This section finds, by MACE-MPA-0 calculations in MACE, the pressure at which the mean nearest-neighbour distance of TcN (Pm-3m) comes within 0.001 Å of 2.008 Å. Calculations are available only at 0, 1.5, 3 and 6 GPa.

At 0 GPa, the calculation yields 2.025 Å.

It is known that pressure usually brings the atoms closer together. As the value so far is too high, the search continued with 3 GPa. The result was 2.016 Å.

By a linear estimate from the two latest runs, the target lies at about 5.7 GPa. The run is made at 6 GPa, the nearest possible setting, and gives 2.008 Å.

This meets the target within the tolerance. No further runs were made.

All runs described above are listed below in the order in which they were carried out.

| pressure (GPa) | mean nearest-neighbour distance (Å) |
|---|---|
| 0 | 2.025 |
| 3 | 2.016 |
| 6 | 2.008 |